Which of 8 sheets that contain tungsten has an ionisation energy of 5.49 eV, within 0.05 eV? I calculate the ionisation energy with PBE in Quantum ESPRESSO, one candidate at a time. The table shows the mean nearest-neighbour distance of the candidates, taken from earlier calculations.

| candidate | mean nearest-neighbour distance (Å) |
|---|---|
| WMoTe2S2 | 2.545 |
| Hg2WO4 | 1.929 |
| TiWMoS6 | 2.407 |
| Nb2WMoS8 | 2.439 |
| WSe2 | 2.548 |
| NbReWS6 | 2.412 |
| WO2 | 2.050 |
| WMoSe2S2 | 2.455 |

Among sheets that contain tungsten, a larger mean nearest-neighbour distance mostly goes with a lower ionisation energy, as earlier results show. This tells me which candidate to try.

I begin the search with WSe2 and obtain an ionisation energy of 5.08 eV. Too low, so the next candidate should have a smaller mean nearest-neighbour distance. I pick TiWMoS6, with 2.407 Å, which gives 6.12 eV. From the last two results, a straight line suggests a mean nearest-neighbour distance near 2.492 Å. I take WMoSe2S2, the nearest of those left at 2.455 Å, and obtain 5.46 eV. So this is the crystal the search was after, and I stop here.